We looked for the pressure that brings the lattice parameter a of Ni2SiGe (Heusler) to 5.7422 Å (tolerance 0.0070 Å), calculating with rev-vdW-DF2 in CP2K 2026.2. Only 0, 4, 8 and 12 GPa can be used as settings for the runs.

Starting at 0 GPa, we obtain 5.8401 Å. The value so far is too high. Since pressure usually shortens the lattice parameters, the next run uses 8 GPa, which gives 5.7438 Å. Close enough to 5.7422 Å, so the search is complete.